The aim is the biaxial strain in the (0001) plane that brings the minimum direct gap of LiBiO3 (R-3c) to 0.58 eV within 0.01 eV. The calculations use PBE in VASP. Calculations are available only at -2, -1, 0, +1 and +2 %.

A first run at +2 % returns 0.53 eV. Because the first run, at the end of the range, produced a value below the target, the search continued on the only side left. The run at 0 % gave 0.64 eV. The linear estimate from the last two runs places the target near +1.1 %. We run at +1 %, the closest available setting, and obtain 0.58 eV. This result lies within the tolerance, which ends the search after three runs.

For reference, the table gives all runs in the sequence in which they were performed.

<table>
<tr><th>strain (%)</th><th>minimum direct gap (eV)</th></tr>
<tr><td>2</td><td>0.53</td></tr>
<tr><td>0</td><td>0.64</td></tr>
<tr><td>1</td><td>0.58</td></tr>
</table>